The volume per atom of crystals that contain niobium: a screening study

To identify which of 12 crystals that contain niobium has a volume per atom of 15.057 Å³, within 0.300 Å³, candidates are calculated singly with LDA in GPAW. The table below gives the known mean atomic mass of each candidate.

| candidate | mean atomic mass (u) |
|---|---|
| NbMoSiC (P3m1) | 57.24 |
| NaNbSe2 (P6_3/mmc) | 68.46 |
| TiNbGa2 (Pmmm) | 70.05 |
| NbCoSb (half-Heusler) | 91.20 |
| NbW (CsCl type) | 138.37 |
| NbMnAlCo (F-43m) | 58.44 |
| NbAlO4 (P2/c) | 30.65 |
| Ti2Nb3N5 (P-6m2) | 44.45 |
| TaNbP2 (Cm) | 83.95 |
| NbS2 (P6_3/mmc) | 52.34 |
| TaNbSi4 (F222) | 64.37 |
| TiNbB4 (P6/mmm) | 30.67 |

Among crystals that contain niobium, those with a higher mean atomic mass have mostly had a larger volume per atom in earlier results, and the search uses this as a guide.

The search starts with TiNbB4, which gives 8.526 Å³.

This is below the target, so the next candidate has a higher mean atomic mass: NbCoSb, with a mean atomic mass of 91.20 u. It gives 16.663 Å³.

A linear estimate based on the last two results points to a mean atomic mass of about 79.25 u, and TaNbP2, the nearest remaining candidate at 83.95 u, yields 15.235 Å³.

This lies inside the tolerance, which identifies this crystal as the one sought.